This memo describes a search among 9 crystals that contain phosphorus for a crystal whose mean nearest-neighbour distance is 2.5204 Å, within 0.0200 Å. Each candidate is calculated in turn with PBEsol in VASP 6.6.1. For each candidate, the mean atomic mass is already known and is given in the following table.

```
candidate            mean atomic mass (u)
GaIn3P4 (Pmmm)                         67
Ti2SnP (P6_3/mmc)                      61
In5Sb2P3 (Cm)                          91
AlGa5As2P4 (Cm)                        54
LuFePO (P4/nmm)                        69
CsK3P2O6F2 (Pmn2_1)                    32
ZnInPS (R3m)                           61
Ga4AsP3 (R-3m)                         56
Zn2SiGeP4 (Pc)                         44
```

Among crystals that contain phosphorus, a higher mean atomic mass has mostly gone together with a larger mean nearest-neighbour distance in earlier results, and the search uses this to choose the next candidate.

A first calculation for GaIn3P4 gives a mean nearest-neighbour distance of 2.7015 Å. This is too high, so the next candidate has a lower mean atomic mass: AlGa5As2P4, whose mean atomic mass is 54 u. It gives 2.3706 Å. Since the value is too low, the next choice is Ti2SnP, with a higher mean atomic mass of 61 u. The result is 2.5107 Å. With this result, the search for a crystal near 2.5204 Å is complete.